Finding among crystals of space group I4/mmm that contain gallium a crystal with a given shear modulus

The target is a shear modulus of 87.19 GPa, within 2.00 GPa, and the candidates are 10 crystals of space group I4/mmm that contain gallium. Calculations with PBEsol in VASP are run for one candidate after another. Before the search begins, the mean nearest-neighbour distance of each candidate is taken from earlier calculations and listed in the table that follows.

```
candidate,mean nearest-neighbour distance (Å)
TaGa3,2.67
Al2GaN3,2.03
YSc2GaN4,2.18
NbGa3,2.67
Ga2InN3,2.08
Y2GaN3,2.18
Cr2Ga,2.44
SrGa2Cd2,2.77
V2Ga,2.55
Sc3GaN4,2.20
```

The choice of candidates is guided by earlier results for crystals of space group I4/mmm that contain gallium: there, a larger mean nearest-neighbour distance mostly comes with a lower shear modulus. The first candidate is SrGa2Cd2, with a calculated shear modulus of 31.81 GPa. To bring the value up, the next candidate should have a smaller mean nearest-neighbour distance. The choice is Cr2Ga, at 2.44 Å, which gives 106.76 GPa. The last two results, joined by a straight line, meet the target at a mean nearest-neighbour distance of about 2.53 Å. Of the remaining crystals, V2Ga (2.55 Å) is closest. It gives 92.61 GPa. To bring the value down, the next candidate should have a larger mean nearest-neighbour distance. The choice is TaGa3, at 2.67 Å, which gives 86.88 GPa. This crystal is the one that was looked for, so the search ends here.